The search concerned 12 point defects in crystals that contain nitrogen. A change in volume per atom of 3.7 %, with a tolerance of 0.2 %, was to be found, and the candidates were calculated one at a time at the PBEsol level with VASP 6.6.1.

The candidates are listed below together with their distance to the site's neighbours, taken from earlier calculations.

```
candidate,crystal structure,defect,mean distance to neighbours (Å)
TiTaCN,R3m,14.3% P,2.356
Zr2Hf2CN3,R-3m,"W-doped, cell of 32 atoms",2.251
Hf3NbN4,Pm-3m,6.25% Se,2.510
Zr2SN2,P6_3/mmc,"As-doped, cell of 30 atoms",2.997
AlGa4N5,R3m,"Si-doped, cell of 40 atoms",1.794
NbMoN2,Imm2,25% S,2.462
Nb3VC2N2,P3m1,12.5% Cl,2.322
TaNb3N4,Fmm2,25% B,2.247
Al3Ga5N8,Cm,"In-doped, cell of 32 atoms",2.095
TaNbN2,P-3m1,5.56% S,2.354
WMo3N4,P-6m2,6.25% O,2.233
Si3N4,I-43d,3.12% O,1.824
```

The selection is guided by earlier results for point defects in crystals that contain nitrogen, in which a larger distance to the site's neighbours mostly went with a larger change in volume per atom.

A first calculation for WMo3N4 with 6.25% O gave 0.5 %. Since the last result was too low, a candidate with a larger distance to the site's neighbours was taken. For NbMoN2 with 25% S (2.462 Å), 12.5 % was obtained. Drawing a straight line through the previous two results pointed to a distance to the site's neighbours of about 2.294 Å. Among those left, Nb3VC2N2 with 12.5% Cl (2.322 Å) was closest. Its result was 2.2 %. A linear estimate from the last two results placed the target at a distance to the site's neighbours of about 2.342 Å. The nearest candidate left was TaNbN2 with 5.56% S (2.354 Å), which gave 2.3 %. A result below the target was obtained, so TiTaCN with 14.3% P was selected, having a larger distance to the site's neighbours of 2.356 Å. The calculation gave 3.7 %. The target of 3.7 % is thus met within the tolerance, and the search is concluded after five runs.